### Finding the biaxial strain in its plane that gives LaBiS2O (single layer) its target ionisation energy

We want the biaxial strain in its plane at which the ionisation energy of LaBiS2O (single layer) comes to 5.458 eV, give or take 0.010 eV, and we are finding it with PBEsol in GPAW. The crystal structures were relaxed beforehand with PBE. Only 0, +1, +2 and +3 % are open to us as settings for the runs.

At 0 %, the starting point, the result is 5.314 eV. A value that is too low from the very end of the range narrows things down to one side. Our next run therefore used +2 %, and it returned 5.453 eV. That is within the tolerance, so the search ends here after two runs.